## Finding the biaxial strain in the (001) plane that gives FeS2 (Pnnm) its target volume per atom

We want the biaxial strain in the (001) plane at which the volume per atom of FeS2 (Pnnm) comes to 13.082 Å³, give or take 0.040 Å³. Calculations with r2SCAN in VASP should tell us. For this study, runs are limited to -2, -1, 0, +1 and +2 %, with nothing in between.

The first run, at 0 %, gives 13.474 Å³. So far the result is too high. We know that stretching a crystal usually gives it more volume, so that points to -1 % as the next setting. It gives 13.267 Å³. A straight line through the last two runs reaches the target at about -1.9 %. The nearest available setting is -2 %, which gives 13.063 Å³. The search ends here after three runs: -2 % gives 13.063 Å³, within tolerance of the target of 13.082 Å³.